We want the biaxial strain in the (10-10) plane that brings the Young's modulus of AlH3 (R-3c) to 105 GPa, to within 1 GPa. Calculations with PBEsol in Quantum ESPRESSO are used to find it. In this workflow the setting can take the values -1, 0, +1 and +2 % and nothing in between.

At +2 %, the first calculation gives 96 GPa. The first run used the setting at one end of the available range, and its result was too low. That leaves only the settings on one side, so the workflow moves on to +1 %, which gives 100 GPa. The linear estimate from the last two runs is about −0.2 %, so the next run is at 0 %, the nearest available setting. It gives 105 GPa. This meets the target within the tolerance, and the search is complete after three runs.